To find out which biaxial strain in the (0001) plane gives Al3InN4 (P3m1) a band gap of 1.22 eV, within 0.02 eV, we carry out a series of PBEsol calculations in VASP. Calculations are available only at the following settings: -2, -1, 0, +1 and +2 %.

We begin at 0 % and obtain 1.15 eV.

That falls short of the target. To learn which direction helps, we make a second run at +1 %, which gives 1.22 eV. That is close enough to the target of 1.22 eV, and the search stops.